At which biaxial strain in the (0001) plane does the minimum direct gap of Ca5As3H (P6_3/mcm) reach 1.71 eV, within 0.01 eV? Calculations with B3LYP in VASP answer this question. Before these calculations, all structures had been relaxed with PBEsol. At present, runs can be set up at -2, -1, 0, +1 and +2 % only.

At 0 %, the first run gives 1.65 eV.

One run leaves the direction open, and the value is too low. The second run, at -2 %, gives 1.71 eV.

After two runs, the setting -2 % gives 1.71 eV, which meets the target.